This search seeks the pressure at which the volume per atom of TlBiS2 (R-3m) equals 27.02 Å³ within 0.05 Å³, computed with r2SCAN in VASP. Calculations are available only at 0, 0.5, 1, 1.5 and 2 GPa.

The first run, at 0 GPa, gives 27.30 Å³.

The result so far is too high. Given that pressure lowers the volume per atom, 0.5 GPa is run next and yields 27.01 Å³.

This meets the target of 27.02 Å³ within tolerance, ending the search after two runs.

An exact 27.02 Å³ would follow at about 0.483 GPa, interpolated between runs.